Which of 13 crystals of four elements reaches a formation energy of −2.387 eV/atom, within 0.090 eV/atom, is settled by calculation. With PBE in VASP, the candidates are treated one at a time. Earlier calculations give the mean nearest-neighbour distance of every candidate. These values are collected in the following table.

<table>
<tr><th>candidate</th><th>structure</th><th>mean nearest-neighbour distance (Å)</th></tr>
<tr><td>Ca2Li2AsP</td><td>Pmm2</td><td>2.6568</td></tr>
<tr><td>Mg4Te2SeS</td><td>R3m</td><td>2.6183</td></tr>
<tr><td>RbLiSO4</td><td>P6_3</td><td>1.7756</td></tr>
<tr><td>AlGa3Au2P6</td><td>Cm</td><td>2.3725</td></tr>
<tr><td>Al3Ga4InSb8</td><td>P3m1</td><td>2.7035</td></tr>
<tr><td>Cu3Bi2PS6</td><td>P-3m1</td><td>2.5956</td></tr>
<tr><td>SrZr2SnO6</td><td>P4/mmm</td><td>2.2566</td></tr>
<tr><td>MgGeBiP</td><td>R3m</td><td>2.6101</td></tr>
<tr><td>ZnBe10CdO12</td><td>P1</td><td>1.6756</td></tr>
<tr><td>FeCo2WP2</td><td>Pmc2_1</td><td>2.2348</td></tr>
<tr><td>VAlSi2S2</td><td>P4mm</td><td>2.4787</td></tr>
<tr><td>Mg2HfSn2O8</td><td>C2/m</td><td>2.0471</td></tr>
<tr><td>Hf2TaNbC4</td><td>C2/m</td><td>2.2622</td></tr>
</table>

Earlier results for crystals of four elements show that those with a larger mean nearest-neighbour distance mostly have a higher formation energy. This guides the choice of the next candidate.

We begin with FeCo2WP2 and obtain −0.481 eV/atom. This is too high, so the next candidate should have a smaller mean nearest-neighbour distance: ZnBe10CdO12, with a mean nearest-neighbour distance of 1.6756 Å. It gives −2.374 eV/atom. This crystal satisfies the search, which ends here after two runs.